The task is to determine the biaxial strain in the (001) plane that brings the volume per atom of GeC (rock salt) to 10.8 Å³ ± 0.1 Å³, by calculations with GFN1-xTB in tblite. The accessible settings are limited to -3, -1.5, 0, +1.5 and +3 %.

At 0 %, the starting point, the result is 10.6 Å³. The value so far is too low. Since stretching a crystal usually gives it more volume, the next setting is +1.5 %. It gives 10.8 Å³. This meets the tolerance. The search is complete.